Target: a volume per atom of 8.4 Å³, within 0.8 Å³, among 10 crystals of two elements. Calculations run one candidate at a time, with PW91 in Quantum ESPRESSO.

The mean atomic mass is already known for every candidate and is listed below.

| candidate | structure | mean atomic mass (u) |
|---|---|---|
| BaC2 | P6/mmm | 53.78 |
| NbN | NiAs type | 53.46 |
| TiO2 | P4_2/nmc | 26.62 |
| PbTe | rock salt | 167.40 |
| TaP | WC type | 105.96 |
| SiO2 | P4_2/mnm | 20.03 |
| PtGe | P2_13 | 133.86 |
| TaN | P-62m | 97.48 |
| AlSb | wurtzite | 74.37 |
| CdAg | CsCl type | 110.14 |

In crystals of two elements, mean atomic mass is a useful guide, since earlier results mostly pair a higher mean atomic mass with a larger volume per atom.

First candidate: NbN, with a volume per atom of 10.7 Å³. The value lies above the target. A lower mean atomic mass is called for, and TiO2, at 26.62 u, gives 10.2 Å³. Since the value is too high, SiO2 is tried next for its lower mean atomic mass of 20.03 u. It gives 8.0 Å³. Found after three runs: this crystal is within the tolerance of the target value.